Search for the pressure that brings the mean nearest-neighbour distance of Sc2Cu2SeS3 (C2) to 2.332 Å, within 0.001 Å, using PBEsol calculations in VASP. Only 0, 0.5, 1 and 1.5 GPa can be run, and nothing else is available.

The first calculation, at 0 GPa, comes out at 2.339 Å. 1 GPa next, because the value is too high and pressure usually brings the atoms closer together. Result: 2.328 Å. A straight line through the last two runs reaches the target at about 0.64 GPa. Nearest available setting is 0.5 GPa, which gives 2.334 Å. Result: no setting found. 0.5 GPa and 1 GPa bracket the target of 2.332 Å but both miss it by more than the tolerance, and no setting lies between them. Best is 0.5 GPa (2.334 Å). Linear estimate for the target: about 0.67 GPa.